**Tuning the lattice parameter a of Si3Ge3N8 (Pm) through the share of Si replaced by Sn**

We want to know the share of Si replaced by Sn for which the lattice parameter a of Si3Ge3N8 (Pm) comes to 8.62 Å within 0.04 Å. Calculations with MACE-MPA-0, carried out in MACE, will tell us. For this task, the runs have been set up at 0, 33.3, 66.7 and 100 % and at no other settings.

At 0 %, where we start, the calculation gives 7.85 Å. Run one took an extreme setting and fell short. Settings on one side are all that is left. Trying 66.7 % gives 8.37 Å. A straight line through the last two runs reaches the target at about 99 %. The nearest available setting is 100 %, and it gives 8.63 Å. The result is within the accepted tolerance, so we can stop.